Among 10 single layers, one with an electron affinity of 1.5 eV, within 0.2 eV, is to be found. Candidates are calculated one by one with PBE in Quantum ESPRESSO 7.5. Before these calculations, the structures were relaxed with a different method, PBEsol.

We start from known values. The band gap of each candidate has been calculated before, and the table shows the results.

| candidate | band gap (eV) |
|---|---|
| PdPtSe2S2 | 1.3 |
| PtSnSe4 | 0.8 |
| MoSe2 | 1.6 |
| GeBr2 | 2.3 |
| WSe2 | 1.7 |
| NiRuBr6 | 0.3 |
| Ba3SO6 | 3.0 |
| Sb2S3 | 1.4 |
| GeSnSe3S | 0.3 |
| MgO | 3.6 |

Earlier calculations on single layers show that the electron affinity mostly decreases as the band gap increases. This rule, which we apply only to single layers, guides the choice.

Starting with GeBr2, we find an electron affinity of 4.0 eV. Too high. We therefore choose MgO, whose band gap is larger (3.6 eV), and find 1.7 eV. That matches the target of 1.5 eV, and the search is complete.